This search uses PBEsol in VASP to find the strain along [0001] under uniaxial stress at which MgZnO2 (P3m1) reaches a maximum zone-centre phonon frequency without LO shift of 525.8 cm⁻¹ within 0.8 cm⁻¹. The available settings are 0, +1.5, +3 and +4.5 %. Any answer therefore has to be one of these values.

At 0 %, the starting point, the calculation yields 535.5 cm⁻¹. With the starting setting at one extreme and its result too high, the remaining options all lay in one direction. Following that direction, +1.5 % was run next and gave 531.1 cm⁻¹. A straight line through the last two runs reaches the target at about +3.3 %. The nearest available setting is +3 %, which gives 525.9 cm⁻¹. That is close enough to the target of 525.8 cm⁻¹, and no further runs were needed. In total the search took three runs.